Finding a wanted ionisation energy among films with (010) faces

Aim: among 12 films with (010) faces, find one with an ionisation energy of 5.5 eV, within 0.1 eV. Candidates are calculated one by one with LDA in SIESTA 5.4.2. All crystal structures had been relaxed with another method, PBEsol, before these runs.

Earlier calculations give the band gap of each candidate:

| candidate | crystal structure | film | band gap (eV) |
|---|---|---|---|
| Ge2N2O(010) | Cmc2_1 | 11.6 Å | 1.75 |
| Li2ScBiS4(010) | C2/m | 3.8 Å | 2.71 |
| Si5Sn(010) | Imm2 | 11.9 Å, H-capped | 0.53 |
| ZnSiN2(010) | Pna2_1 | 9.4 Å | 2.74 |
| Li4TaAlO6(010) | Amm2 | 5.2 Å | 3.05 |
| RbHfAgTe3(010) | P2_1/m | 4.2 Å | 1.34 |
| YScInN3(010) | Imm2 | 9.4 Å | 1.15 |
| Ta2O5(010) | Pmmn | 13.0 Å | 0.74 |
| Si2GeN4(010) | P2_1/m | 5.9 Å | 1.60 |
| Cd3HgTe4(010) | Cm | 9.2 Å | 1.52 |
| ZrO2(010) | Pca2_1 | 10.1 Å | 3.23 |
| Ge3TeSeS(010) | Cm | 4.0 Å | 0.84 |

For films with (010) faces, earlier results suggest that the ionisation energy is mostly higher where the band gap is larger, so the choice follows the band gap.

1. The search starts with Si5Sn(010), which gives 4.4 eV.
2. The result is too low. Next comes Si2GeN4(010), whose band gap is larger (1.60 eV). It gives 6.4 eV.
3. The linear estimate from the last two results is a band gap of about 1.12 eV. The closest remaining candidate is YScInN3(010), at 1.15 eV: 4.0 eV.
4. Linear estimate: a band gap of about 1.43 eV. Nearest remaining candidate RbHfAgTe3(010) (1.34 eV), result 5.3 eV.
5. A straight line through the last two results puts the target at a band gap of about 1.37 eV. Of those left, Cd3HgTe4(010) comes nearest (1.52 eV) and gives 5.4 eV.

The result meets the target of 5.5 eV, which ends the search with this crystal.